### Determination of the biaxial strain in the (001) plane that yields a target volume per atom in TiRu (CsCl type)

At which biaxial strain in the (001) plane does the volume per atom of TiRu (CsCl type) attain 14.040 Å³, within a tolerance of 0.010 Å³? This question is addressed by PBEsol calculations in the unnamed plane-wave code. In the present work, only the settings -0.5, 0, +0.5 and +1 % were accessible to calculation.

At 0 %, the first result is 14.130 Å³. The value obtained so far is too high. Since stretching a crystal usually gives it more volume, the next run used -0.5 %, which gave 14.035 Å³. The result agrees with the target of 14.040 Å³ within the tolerance, which concludes the search.